## Exercise: choosing among crystals of space group C2 by effective electron mass

Among 12 crystals of space group C2, we seek an effective electron mass of 0.17 mₑ, within 0.02 mₑ. Each trial is one PBE calculation in GPAW. The structures had been relaxed beforehand with a different method, PBEsol.

Start from band gap, known for each candidate from earlier calculations.

```
candidate       band gap (eV)
Ge3CO8                  3.454
Al3GaAg4Te4Se4          0.834
Ga3In5Se8               0.420
Ge2SnO6                 2.674
Si2GeO6                 4.801
Si2CO6                  6.313
Zn2Al3InSe8             1.815
Sn3CO8                  1.005
Si3CO8                  5.965
TiGe2O6                 4.214
AlGa2SbAs2              0.599
MgHgSnSe2S2             1.296
```

Guide: in earlier results for crystals of space group C2, the effective electron mass is mostly larger where the band gap is larger.

The first candidate is Al3GaAg4Te4Se4, with an effective electron mass of 0.10 mₑ.

Since the value is too low, MgHgSnSe2S2 follows, its band gap being larger at 1.296 eV. It yields 0.19 mₑ.

The search ends here: this crystal is the one sought, after two runs.